**Cd2SeSO8 (Amm2): which biaxial strain in the (001) plane gave the effective hole mass we were after**

We used GPAW 26.7.0 with PBE to work out which biaxial strain in the (001) plane gave Cd2SeSO8 (Amm2) an effective hole mass of 1.76 mₑ, allowing 0.01 mₑ either way. Only the settings -1.6, -0.8, 0, +0.8 and +1.6 % are admissible for the calculations.

Our first try was at 0 %, which came out at 1.69 mₑ.

The value was below the target, but a single point did not show the direction, so we tried -1.6 % next and got 1.60 mₑ.

A straight line through the last two runs reached the target at about +1.24 %. The nearest setting available was +1.6 %, and it gave 1.85 mₑ.

We drew a straight line through the last two points, which hit the target near +0.45 %. We ran at +0.8 %, the closest setting we had, and got 1.76 mₑ.

This result was close enough to the target of 1.76 mₑ, and the search ended after four runs.

All of the runs from above are collected in the table below, first to last.

\begin{tabular}{lr}
\hline
strain (\%) & hole mass (mₑ) \\
\hline
0 & 1.69 \\
-1.6 & 1.60 \\
1.6 & 1.85 \\
0.8 & 1.76 \\
\hline
\end{tabular}